The question addressed here is which of 13 crystals of space group C2/m has a formation energy of -2.95 eV/atom, within 0.10 eV/atom. The formation energy is calculated with MACE-MPA-0 in MACE, one candidate at a time. The following table lists the mean nearest-neighbour distance of the candidates, taken from earlier calculations.

```
candidate   mean nearest-neighbour distance (Å)
Ti2TaNbO8                                 2.011
Al6CuRu2                                  2.585
Sr2CN2Cl2                                 2.145
Cr3Te4                                    2.756
GaInAg2O4                                 2.079
ZrSiO4                                    1.765
Hf5NbC6                                   2.300
Fe4NiPtIr2                                2.603
Al5Ag                                     2.829
Hf2TaC3                                   2.268
Ni2Au                                     2.577
NaAuO2                                    2.150
FeNi6Os                                   2.515
```

In earlier results for crystals of space group C2/m, the mean nearest-neighbour distance and the formation energy mostly rise together: a larger mean nearest-neighbour distance goes with a higher formation energy. This is used to select candidates.

A first calculation for FeNi6Os yields 0.02 eV/atom.

Since the value is too high, a candidate with a smaller mean nearest-neighbour distance follows, namely ZrSiO4 with 1.765 Å. The calculation gives -3.09 eV/atom.

The result lies below the target. Moving to a larger mean nearest-neighbour distance, the next candidate is Ti2TaNbO8, at 2.011 Å, and it gives -2.96 eV/atom.

This identifies the crystal sought, after three runs.